This section determines the biaxial strain in the (001) plane at which Ti3SiO8 (C2/m) has a mean nearest-neighbour distance of 1.861 Å, within 0.001 Å, using PET-OMat-S in UPET. Calculations can only be run at -0.8, 0, +0.8 and +1.6 %.

A first run at 0 % results in 1.866 Å. It is known that stretching a crystal usually moves its atoms apart. As the current value is too high, the next setting is -0.8 %, and it gives 1.861 Å. This lies within the tolerance, and the search ends here.